At which biaxial strain in the (001) plane does Ga2CdTe4 (I-4) have a mean nearest-neighbour distance of 2.667 Å? Tolerance 0.001 Å. Runs use PBEsol in GPAW 26.7.0. The available settings are 0, +1.2, +2.4 and +3.6 %. Nothing in between can be run.

Run 1, at 0 %, gives 2.659 Å. The result is too low. From physics, stretching a crystal usually moves its atoms apart. So the search goes to +1.2 %. It gives 2.663 Å.

By a straight line through the last two points, the target lies at about +2.4 %. The run at +2.4 %, the closest setting available, gives 2.667 Å. This meets the target of 2.667 Å. Done after three runs.

Table of runs, in order:

| strain (%) | mean nearest-neighbour distance (Å) |
|---|---|
| 0 | 2.659 |
| 1.2 | 2.663 |
| 2.4 | 2.667 |